Exercise: finding a wanted minimum direct gap among crystals that contain carbon

Our target is a minimum direct gap of 4.641 eV, with a tolerance of 0.200 eV. The candidates are 11 crystals that contain carbon. We compute their minimum direct gaps one by one with rSCAN in Quantum ESPRESSO 7.5. Before these calculations, all structures had been relaxed with r2SCAN. We already have the mean atomic mass for each crystal. It is shown in the table.

| candidate | mean atomic mass (u) |
|---|---|
| Rb2PtC2 (P-3m1) | 78.0 |
| SiC (zinc blende) | 20.0 |
| SiC (wurtzite) | 20.0 |
| CO2 (C222_1) | 14.7 |
| Y3CF5 (P-62m) | 41.5 |
| MgB2C2 (Pnnm) | 14.0 |
| Y3CCl5 (P-62m) | 50.7 |
| Cs2PtC2 (P-3m1) | 97.0 |
| CaCN2 (P6_3/mmc) | 20.0 |
| ZnCS3 (R-3c) | 34.7 |
| Be2C (antifluorite) | 10.0 |

Earlier results give us a guide for crystals that contain carbon. In them, the mean atomic mass and the minimum direct gap mostly move in opposite directions. So a higher mean atomic mass points to a smaller minimum direct gap.

A first calculation for Y3CF5 yields a minimum direct gap of 1.619 eV.

This is too low. So we choose a crystal with a lower mean atomic mass: Be2C, with 10.0 u. It gives 4.540 eV.

This is within the tolerance. So this crystal is the one we were looking for.